### Matching a wanted Young's modulus among crystals that contain carbon

Among 10 crystals that contain carbon, I looked for a Young's modulus of 382 GPa to within 20 GPa, calculating one candidate at a time with MACE-MPA-0 in MACE 0.3.16.

For each candidate, the volume per atom is known from earlier calculations. Here are the values.

| candidate | structure | volume per atom (Å³) |
|---|---|---|
| AlW4C3 | P6_3/mmc | 11.7 |
| TaNb2MoC3 | R3m | 12.1 |
| Cr2Mo2CN3 | P-6m2 | 9.3 |
| SrHfCO | P3m1 | 18.4 |
| Si3GeC2 | Imm2 | 13.3 |
| Si7GeC8 | P3m1 | 10.8 |
| ZrTa7C8 | I4/mmm | 11.4 |
| Hf2RuC | P6_3/mmc | 15.2 |
| TiSi2CO8 | C2 | 12.8 |
| Hf4CS2N | P312 | 14.7 |

Earlier results offer a useful hint for crystals that contain carbon. Those with a larger volume per atom mostly have a lower Young's modulus, so I chose with that in mind.

I began with TiSi2CO8 and got 70 GPa. The result is below the target, so I picked Cr2Mo2CN3, whose volume per atom is smaller at 9.3 Å³. It gives 448 GPa. A linear estimate points to a volume per atom of roughly 9.9 Å³. Among the remaining crystals, Si7GeC8 is closest at 10.8 Å³, and its result is 371 GPa. That meets the target of 382 GPa, so this crystal is the one.